Calculations with PET-OMat-S in UPET are used to search 9 crystals that contain tungsten for one with a density of 11.5 g/cm³, within 0.2 g/cm³. Only one candidate is calculated at a time.

Values of mean atomic mass, already available for all candidates, are listed here.

| candidate | mean atomic mass (u) |
|---|---|
| VWN2 (Pmn2_1) | 66 |
| Ga3W2 (P4/m) | 115 |
| TaWO5 (Pmma) | 64 |
| TaW2Mo (P4/mmm) | 161 |
| TiVW2 (P2/m) | 117 |
| Sr2CuWO6 (Fm-3m) | 52 |
| NbV3W2C3 (R3) | 72 |
| WSO2 (P4/mmm) | 62 |
| RuWN2 (Cc) | 78 |

Earlier results for crystals that contain tungsten show that those with a higher mean atomic mass mostly have a higher density. This is used to guide the choice of the next candidate.

1. A first calculation is made for TiVW2, giving 12.5 g/cm³.
2. A value above the target calls for a crystal with a lower mean atomic mass. The choice falls on RuWN2 (78 u), which yields 12.2 g/cm³.
3. As the result is too high, NbV3W2C3 is taken next, its mean atomic mass of 72 u being lower. The calculation gives 9.9 g/cm³.

On the basis of the results obtained and the rule used to guide the search, the required crystal is expected to have a mean atomic mass between 72 u and 78 u. None of the candidates not yet calculated falls within this interval. The closest value found is that of RuWN2, 12.2 g/cm³, and the search is therefore ended after three runs.